Task: find the pressure at which RbBr (rock salt) has a bulk modulus of 21 GPa, give or take 1 GPa. Each run uses PBEsol in VASP. Only a fixed set of settings is allowed: 0, 1.5, 3 and 4.5 GPa.

At 0 GPa, the starting point, the value is 14 GPa. The first setting was the outermost one available. Its value was too low. So the remaining choices all lie on one side. We try 3 GPa next and obtain 28 GPa.

A straight line through the last two runs reaches the target at about 1.5 GPa. The nearest setting available is 1.5 GPa. It gives 21 GPa. The target is met, so the search finishes.